Finding the biaxial strain in the (001) plane that gives TaNbP2 (Pc) a target mean nearest-neighbour distance

Using SevenNet 0.13.0 with SevenNet-l3i5, we search for the biaxial strain in the (001) plane at which TaNbP2 (Pc) has a mean nearest-neighbour distance of 2.534 Å, to within 0.002 Å. Runs can be done at -3, -1.5, 0, +1.5 and +3 %, but not at any setting in between or beyond.

A first calculation at 0 % yields 2.538 Å.

The value we have is too high, and we know that stretching a crystal usually moves its atoms apart. That points us to -1.5 %. This run gives 2.528 Å. The target of 2.534 Å sits between the results of two neighbouring settings, -1.5 % and 0 %, but neither result is close enough. 0 % is the nearer of the two, with 2.538 Å. Joining the two results with a straight line gives an estimate of about -0.6 %.